Finding among crystals that contain indium a crystal with a given band gap

Which of 12 crystals that contain indium has a band gap of 1.374 eV, within 0.100 eV? The band gap is calculated for one candidate at a time with r2SCAN in VASP. The crystal structures used here were relaxed beforehand with PBEsol. The following table gives the mean atomic mass of every candidate, which is known in advance.

\begin{tabular}{lrr}
\hline
candidate & structure & mean atomic mass (u) \\
\hline
ScInO3 & C2/m & 41.55 \\
Al2In3P4N & R3m & 53.63 \\
Ga2In3AsP4 & Imm2 & 68.27 \\
InAu2Bi & P-6m2 & 179.44 \\
GaIn3As4 & Pmm2 & 89.23 \\
Sc2AlInO6 & R3 & 32.77 \\
InSbTe2S & Pm & 104.77 \\
In7SbAs6 & I-4m2 & 98.22 \\
Sc2GaInO6 & P-6m2 & 37.04 \\
GaIn2AsP2 & I-4m2 & 72.71 \\
AlGa3In8P12 & P1 & 63.60 \\
Sc4AlInN6 & C2/m & 33.81 \\
\hline
\end{tabular}

For crystals that contain indium, earlier results indicate that the band gap is mostly smaller where the mean atomic mass is higher. The search uses this to decide which candidate to try. The first candidate is Sc2GaInO6, with a calculated band gap of 2.964 eV. To bring the value down, the next candidate should have a higher mean atomic mass. The choice is GaIn3As4, at 89.23 u, which gives 0.195 eV. The last two results, joined by a straight line, meet the target at a mean atomic mass of about 67.01 u. Of the remaining crystals, Ga2In3AsP4 (68.27 u) is closest. It gives 1.024 eV. From the last two points, a straight line predicts a mean atomic mass of roughly 59.42 u. The nearest remaining crystal is AlGa3In8P12, with 63.60 u. It yields 1.363 eV. With this result inside the tolerance, the crystal is identified, and the workflow stops after four runs.